The aim is to find the biaxial strain in the (001) plane that brings the in-plane stress of Cu2ZnSnSe4 (I-42m) to 1.07 GPa, within a tolerance of 0.10 GPa. The calculations are carried out with PBEsol in GPAW. Only the settings -1.6, -0.8, +0.8 and +1.6 % were available for the calculations.

Starting at -0.8 %, the calculation yielded -0.58 GPa. Since the value so far is too low and more stretching needs more tensile stress, the search continued with +0.8 %. This run gave 0.53 GPa. A linear estimate from the last two results places the target near +1.58 %. The run at +1.6 %, the closest setting available, gave 1.05 GPa. This result falls within the accepted tolerance around the target of 1.07 GPa. No further setting was tested.

The runs described above are listed below in the order in which they were carried out.

| strain (%) | in-plane stress (GPa) |
|---|---|
| -0.8 | -0.58 |
| 0.8 | 0.53 |
| 1.6 | 1.05 |